## A search of crystals of space group Cmc2_1 for a given band gap

The band gap is to be calculated with GLLB-SC in GPAW 26.7.0, one crystal at a time, until one of 10 crystals of space group Cmc2_1 is found with a value of 2.38 eV, within 0.30 eV. The structures used here had been relaxed beforehand with a different method, rev-vdW-DF2. The following table lists the candidates with their mean atomic mass, which is known beforehand.

```
candidate  mean atomic mass (u)
GeSnO2                     55.8
GeO                        44.3
IF3                        46.0
ClF3                       23.1
HCl                        18.2
HBr                        40.5
HF                         10.0
AsN                        44.5
SnO                        67.4
HI                         64.0
```

Among crystals of space group Cmc2_1, a higher mean atomic mass has mostly gone together with a smaller band gap in earlier results. The search uses this as a guide. The first run is for GeO and gives 3.22 eV. Since the value is too high, the next crystal should have a higher mean atomic mass. The choice is AsN, at 44.5 u, and it yields 2.35 eV. The result matches the target of 2.38 eV within the tolerance, and this crystal is the one sought. The search ends after two runs.